## Tuning the volume per atom of AlInO3 (R32) by biaxial strain in the (0001) plane

Calculations with PBEsol, carried out in GPAW 26.7.0, are used to find the biaxial strain in the (0001) plane that brings the volume per atom of AlInO3 (R32) to 10.437 Å³, within 0.030 Å³. The data cover the settings -4.5, -3, -1.5 and 0 % and no others.

Starting at 0 % yields 10.605 Å³. At this point the value is too high. From physics, stretching a crystal usually gives it more volume, so -1.5 % comes next, with a result of 10.422 Å³.

The search is complete after two runs, since the result lies within the tolerance. An exact value of 10.437 Å³ corresponds, by interpolation, to about -1.38 %.